**Density of Ti3GeO8 (R3m) as a function of share of Ti replaced by Sn**

The share of Ti replaced by Sn is sought at which the density of Ti3GeO8 (R3m) comes to 2.9 g/cm³, to within 0.1 g/cm³. Runs use PBEsol with VASP. The entries for this crystal cover 0, 33.3, 66.7 and 100 % and no other settings.

At 33.3 %, the starting point, the result is 2.3 g/cm³.

Below target, direction unknown: a run at 0 % gives 2.0 g/cm³.

Drawing a straight line through the last two runs puts the target near 100 %. The closest available setting is 100 %, which gives 2.9 g/cm³.

This is within the tolerance of the target, and the search ends after three runs.